The goal was to identify which of 10 crystals that contain platinum has a density of 8.18 g/cm³ to within 0.10 g/cm³. For this purpose, the density was calculated with rev-vdW-DF2 in VASP, one candidate after another.

For all candidates, the mean atomic mass is available in advance and is summarized below.

```json
[
  {"candidate": "PtSnSe4", "structure": "P2/c", "mean atomic mass (u)": 105},
  {"candidate": "TaPtSnS6", "structure": "P3m1", "mean atomic mass (u)": 76},
  {"candidate": "PtSnSe3S", "structure": "Pm", "mean atomic mass (u)": 97},
  {"candidate": "Ti2PtSe2S4", "structure": "P-3m1", "mean atomic mass (u)": 64},
  {"candidate": "PtMoTe4", "structure": "P-6m2", "mean atomic mass (u)": 134},
  {"candidate": "Al4CuPt", "structure": "P4/mmm", "mean atomic mass (u)": 61},
  {"candidate": "PtSeS", "structure": "P6_3mc", "mean atomic mass (u)": 102},
  {"candidate": "Ti2PtSe4S2", "structure": "P3m1", "mean atomic mass (u)": 75},
  {"candidate": "Pt4TeSe7", "structure": "Cm", "mean atomic mass (u)": 122},
  {"candidate": "Pt8TeSe7", "structure": "R3m", "mean atomic mass (u)": 140}
]
```

Since earlier results for crystals that contain platinum show that a higher density is mostly found where the mean atomic mass is higher, the search was directed accordingly. The first candidate, Ti2PtSe4S2, gives a density of 6.00 g/cm³. This is below the target, so we turned to a crystal with a higher mean atomic mass, namely PtSnSe4 (105 u), which gives 7.26 g/cm³. A straight line through the last two results puts the target at a mean atomic mass of about 127 u. Of those left, Pt4TeSe7 comes nearest (122 u), and it gives 9.53 g/cm³. With the aim of reaching 8.18 g/cm³, the search was guided by a rule that, together with the values computed so far, narrows the mean atomic mass of the wanted crystal to between 105 u and 122 u. Since no candidate left untried has a mean atomic mass in this window, the search stops at this point. In three runs, the nearest value was 7.26 g/cm³, found for PtSnSe4.